### Selecting from crystals of space group P3m1 on the basis of Young's modulus

Among 10 crystals of space group P3m1, we seek one with a Young's modulus of 43 GPa to within 5 GPa, calculating the Young's modulus with PET-MAD-S 1.6 in UPET 0.3.1 for one candidate at a time.

For each candidate, the mean nearest-neighbour distance is already available from earlier calculations and is reported below.

| candidate | mean nearest-neighbour distance (Å) |
|---|---|
| AlGa2As3 | 2.45 |
| Al2InAs3 | 2.48 |
| Mg5Hg3SeS7 | 2.49 |
| MgZn2Hg3S6 | 2.43 |
| Mg2Zn2TeSe3 | 2.54 |
| Si7PbC8 | 1.90 |
| CdHg2Te3 | 2.84 |
| Ga2PN | 2.07 |
| CdSnTeSe | 2.79 |
| CaCd2SbP | 2.80 |

Earlier results for crystals of space group P3m1 indicate that those with a larger mean nearest-neighbour distance mostly have a lower Young's modulus, and this trend guides the choice of candidates. The search starts with MgZn2Hg3S6, yielding 51 GPa. The result is above the target, so AlGa2As3, with a larger mean nearest-neighbour distance of 2.45 Å, is calculated next and gives 100 GPa. Contrary to expectation, AlGa2As3 takes the result further from the target. The mean nearest-neighbour distance is thus not all that matters, and the search proceeds. With the value too high, a larger mean nearest-neighbour distance is sought, and Mg5Hg3SeS7 (2.49 Å) is selected. It returns 46 GPa. Agreement with 43 GPa is achieved within the tolerance, identifying this crystal as the one sought.